In this exercise we look among 14 crystals that contain nitrogen for one with a density of 12.12 g/cm³, within 0.30 g/cm³. The density is calculated for one candidate at a time with r2SCAN in VASP. To guide the choice, the table below lists the mean atomic mass of each candidate, which is already known.

```
candidate	structure	mean atomic mass (u)
ScAl2N3	I-4m2	23
TiWN	P4/nmm	82
Mg3AsN	Pm-3m	32
Ga2InN3	I-4m2	49
Ga4InN5	R-3m	46
Hf2WMo3N6	P3m1	76
Sc4InN5	R-3m	36
ZrHfTiN3	P2_1/m	60
Ta3NbN4	Imm2	86
B2PN	P-3m1	17
In2B3N5	Imm2	33
ZrMoN2	P-6	54
AlGa2BN4	Pm	29
Sc3Al3Ga2In3BN12	P3	37
```

Among crystals that contain nitrogen, earlier results show that the density is mostly higher when the mean atomic mass is higher, which gives us a sensible order in which to test the candidates. As a first candidate we take Ga4InN5, which gives 7.65 g/cm³. Since we are below the target, the next candidate should have a higher mean atomic mass. We choose Hf2WMo3N6, whose mean atomic mass is 76 u, and get 11.94 g/cm³. This crystal is therefore the one we were looking for, and the search ends here.